# Searching crystals of four elements for a target band gap

Which of 16 crystals of four elements has a band gap of 2.3 eV, within 0.1 eV? We calculate band gap for one candidate at a time, at the PBEsol level with Quantum ESPRESSO.

The table below lists the formation energy of each candidate, known from earlier calculations.

| candidate | formation energy (eV/atom) |
|---|---|
| MgBeCdS3 (P3m1) | -0.9408 |
| Cr2RuMoN4 (Pmm2) | -0.3316 |
| TaIr2WO8 (Cmm2) | -1.6423 |
| Ga2In4Sb3As3 (P3m1) | -0.1103 |
| CsRbHfF6 (P3m1) | -3.4785 |
| Si3GeSnC3 (R3m) | 0.3616 |
| ZrHfRu2N4 (P2/m) | -0.9077 |
| AlAgSeS (I2_12_12_1) | -0.6620 |
| ZrTaVSi6 (P2) | -0.5720 |
| Ge4SnTe2Se3 (I4mm) | -0.1946 |
| Al3In3AsP5 (P3m1) | -0.3394 |
| Sc2GeTe2Se2 (C2) | -0.9815 |
| Ga4InAsP4 (I-4) | -0.3440 |
| ZrTiPb2O6 (Pmm2) | -2.4676 |
| MgZn4SeS4 (R3m) | -0.8969 |
| Ta2NbW2C5 (R-3m) | -0.3359 |

Among crystals of four elements, a higher formation energy has mostly gone with a smaller band gap in earlier results. The choice of candidates follows this trend.

1. The calculation for Si3GeSnC3 comes first and returns 0.0 eV.
2. Next is MgZn4SeS4, whose formation energy of -0.8969 eV/atom is lower. Its result is 1.6 eV.
3. Linear estimation from the latest pair suggests a formation energy near -1.4475 eV/atom, so TaIr2WO8 (-1.6423 eV/atom) is next, yielding 0.0 eV.
4. The result for TaIr2WO8 moved away from the target, against the rule of thumb, so formation energy is not the only factor. The search continues. Since the value is too low, ZrTiPb2O6 is tried next, having a lower formation energy of -2.4676 eV/atom. It yields 2.3 eV.

Since this agrees with the target of 2.3 eV, the search ends with this crystal.